Screening of crystals of three elements for a target Debye temperature

The search covers 14 crystals of three elements, with the aim of finding a Debye temperature of 439 K (tolerance 20 K). Candidates were calculated one after another with MACE-MPA-0 in MACE.

For each candidate, the volume per atom is available from earlier calculations and is given in the following table.

| candidate | volume per atom (Å³) |
|---|---|
| HfPbO3 (P4/mbm) | 14.2 |
| VMoN2 (R-3m) | 9.4 |
| NiAuBi2 (P-3m1) | 23.1 |
| YAlN2 (P4/mmm) | 12.3 |
| ZrNiGe2 (P4/nmm) | 16.4 |
| AlInO3 (R3c) | 10.6 |
| Th3HfPd12 (P-3m1) | 18.1 |
| TaW2Mo (P2/m) | 16.5 |
| Ta2NbN5 (Cmc2_1) | 13.0 |
| MgTiO3 (cubic perovskite) | 11.4 |
| NbNiPt (Imm2) | 14.8 |
| FeMo4Se8 (F-43m) | 20.6 |
| GeSn4C3 (P-43m) | 19.2 |
| Al3As2P (I-4m2) | 22.4 |

For crystals of three elements, earlier results indicate that the Debye temperature tends to be lower when the volume per atom is larger. This was used to select the next candidate.

First, ZrNiGe2 was calculated. The result is 402 K.

Since the value falls short of the target, NbNiPt was taken next because of its smaller volume per atom of 14.8 Å³. The result is 341 K.

Contrary to the expected trend, the result for NbNiPt is further from the target. The volume per atom is therefore not all that counts. Further candidates were calculated. Since the value falls short of the target, MgTiO3 was taken next because of its smaller volume per atom of 11.4 Å³. The result is 680 K.

A straight line through the last two results puts the target at a volume per atom of about 13.8 Å³. Of the remaining candidates, HfPbO3 (14.2 Å³) comes nearest and gives 398 K.

Connecting the last two results by a straight line gives a volume per atom of about 13.8 Å³ for the target. The next candidate, Ta2NbN5 (13.0 Å³), gives 432 K.

This crystal is the one sought, and the search ends after five runs.